Suppose we need Pd (fcc) with a density of 20.838 g/cm³, within 0.500 g/cm³. Which share of Pd replaced by Pt achieves this? Calculations with r2SCAN in GPAW will tell. Calculations are available only at the following settings: 0, 25, 50, 75 and 100 %.

Starting at 50 %, the calculation yields 16.502 g/cm³. So far the value is below the target. A second point at 25 % gives 14.142 g/cm³.

A straight line through the last two runs reaches the target at about 96 %. The nearest available setting is 100 %, which gives 21.037 g/cm³. Here the result meets the target within the tolerance, and the search is complete after three runs.